Finding a wanted electron affinity among films that contain aluminium

This search asks which of 9 films that contain aluminium has an electron affinity of 4.445 eV to within 0.090 eV. Candidates are calculated one by one with HSE06, using VASP 6.6.1. The crystal structures were relaxed beforehand with PBEsol. The band gap of each candidate is known from previous calculations and is given in the table.

| candidate | crystal structure | film | band gap (eV) |
|---|---|---|---|
| Al5As4P(100) | I-4m2 | 4.0 Å | 2.7 |
| AlIn2Cu3O6(100) | – | 14 Å, O at the surface | 1.3 |
| AlCuTe2(11-20) | P3m1 | 8.5 Å | 1.6 |
| AlInAsP(11-20) | P3m1 | 8.2 Å | 2.3 |
| Al3SbAs2(100) | Imm2 | 4.1 Å | 2.5 |
| AlGaSi2O7(001) | – | 9 Å, Ga at the surface | 5.8 |
| ScAl3O6(0001) | – | 9 Å, Sc at the surface | 2.7 |
| AlAs(110) | zinc blende | 10.0 Å | 1.4 |
| InAlSb2(11-20) | R3m | 9.0 Å | 1.3 |

In earlier results for films that contain aluminium, a larger band gap usually came with a smaller electron affinity. The search makes use of this.

First we calculate Al3SbAs2(100) and obtain 3.437 eV. Since the value is too low, we move to AlIn2Cu3O6(100), which has a smaller band gap (1.3 eV). The result is 5.263 eV. A linear estimate from the last two results places the target near a band gap of 1.8 eV. The closest remaining candidate is AlCuTe2(11-20), with 1.6 eV. It gives 4.108 eV. From the last two results, a linear estimate suggests a band gap of about 1.5 eV. We take AlAs(110), the nearest remaining crystal at 1.4 eV, and get 4.418 eV. This crystal is the one we were looking for.